Tuning the change in volume per atom of Li6Br3N (Fm-3m) by pressure

This section determines the pressure for which the change in volume per atom of Li6Br3N (Fm-3m) is −16.894 % within 0.800 %. All runs use PBEsol in VASP. Runs are available at 4, 8, 12 and 16 GPa and at no intermediate or further settings.

A first run at 4 GPa results in −10.624 %.

The first run used a setting at one end of the available range, and the result was too high. Only settings on one side are therefore left, and 12 GPa was run next. It gave −22.085 %.

From the last two runs, a linear estimate gives roughly 8.4 GPa. The next run is therefore at 8 GPa, the nearest possible setting, and gives −17.258 %.

The result is within the tolerance, which ends the search. In total, three runs were needed.